At what pressure does SrZrO3 (cubic perovskite) have a volume per atom of 13.67 Å³, to within 0.03 Å³? I find out with calculations in UPET 0.3.1, using PET-OMat-S+D3(BJ). The available settings are limited to 0, 2.5, 5 and 7.5 GPa. No other settings can be run.

The first run, at 0 GPa, gives 14.29 Å³. Because pressure lowers the volume per atom, a value that is too high tells me which side to search. I choose 2.5 GPa and obtain 14.08 Å³.

On a straight line through the last two runs the target lies at about 7.4 GPa, so I go to 7.5 GPa, the nearest setting on offer. It gives 13.69 Å³. This meets the target of 13.67 Å³ within the tolerance, so no further run is needed.